Determination of the biaxial strain in the (0001) plane required for a target band gap in WMoTe4 (P-6m2)

Calculations at the WC level with FLEUR were used to find the biaxial strain in the (0001) plane for which the band gap of WMoTe4 (P-6m2) equals 0.70 eV to within 0.01 eV. Prior to these calculations, all structures were relaxed at the rev-vdW-DF2 level. Runs can be performed only at the settings 0, +1, +2 and +3 %, and no intermediate values are accessible.

The search was started at 0 %, where 0.72 eV was found. The first run sat at the edge of the available settings and exceeded the target. The search therefore moved inward to +2 %, where the result was 0.62 eV. With the target between the values obtained at 0 % and +2 %, the setting +1 % was tried next, giving 0.70 eV. This result agrees with the target within the tolerance, so that no further runs were required.

For reference, the runs discussed above are tabulated below in the order in which they were made.

| strain (%) | band gap (eV) |
|---|---|
| 0 | 0.72 |
| 2 | 0.62 |
| 1 | 0.70 |